Searching crystals that contain zinc for a target maximum zone-centre phonon frequency without LO shift

The aim is to find, among 14 crystals that contain zinc, one with a maximum zone-centre phonon frequency without LO shift of 360 cm⁻¹, within a tolerance of 10 cm⁻¹. The calculations use PET-MAD-S 1.6 in UPET 0.3.1 and are done one candidate at a time.

The table below lists the mean nearest-neighbour distance of each candidate, taken from earlier calculations.

| candidate | structure | mean nearest-neighbour distance (Å) |
|---|---|---|
| ZnCuAgPt | Pmm2 | 2.58 |
| MgZnPbS3 | P3m1 | 2.66 |
| Zn3Ag3Au2 | P4mm | 2.74 |
| Zn6AsP3 | R-3m | 2.45 |
| ZnPb3S4 | R-3m | 2.84 |
| Zn3CdF8 | C2/m | 2.03 |
| MgZnS2 | P3m1 | 2.37 |
| ZnGeSeS | Pmm2 | 2.46 |
| Zn3Te2Se | P-3m1 | 2.77 |
| NbZn | P4/mmm | 2.81 |
| ZnS2 | Pa-3 | 2.22 |
| ZnAu2SnSe3S | Cm | 2.42 |
| Zn2AlCuS4 | I-42m | 2.29 |
| Zn2CoAg | P4/mmm | 2.54 |

In earlier results for crystals that contain zinc, the maximum zone-centre phonon frequency without LO shift was mostly lower when the mean nearest-neighbour distance was larger. The next candidate is chosen with this in mind.

First we calculate Zn3Ag3Au2, which gives 164 cm⁻¹.

The value lies below the target. The next candidate, Zn2AlCuS4, has a smaller mean nearest-neighbour distance of 2.29 Å and yields 422 cm⁻¹.

The last two results, joined by a straight line, suggest a mean nearest-neighbour distance of about 2.40 Å. Among those left, ZnAu2SnSe3S (2.42 Å) is closest. The result is 336 cm⁻¹.

From a linear estimate based on the last two results, the target should lie at a mean nearest-neighbour distance of roughly 2.38 Å. We take MgZnS2, whose mean nearest-neighbour distance of 2.37 Å is nearest, and get 362 cm⁻¹.

This is the crystal we were looking for, and the search ends here.